This section looks for the biaxial strain in the (111) plane that gives Li3Sb (Fm-3m) a strain normal to the plane of 0.022 %, allowing a tolerance of 0.004 %. The calculations were carried out with MACE-MPA-0 in MACE 0.3.16. It should be said that runs could only be carried out at -2.4, -1.2, +1.2 and +2.4 %, and no intermediate settings were considered.

At -2.4 %, the first calculation gives 0.044 %. It is known that a crystal that is stretched in a plane usually gets thinner across it. As the result up to this point was too high, this pointed towards -1.2 %, which gave 0.022 %. This lies close enough to the target of 0.022 %, and the search was therefore stopped after two runs.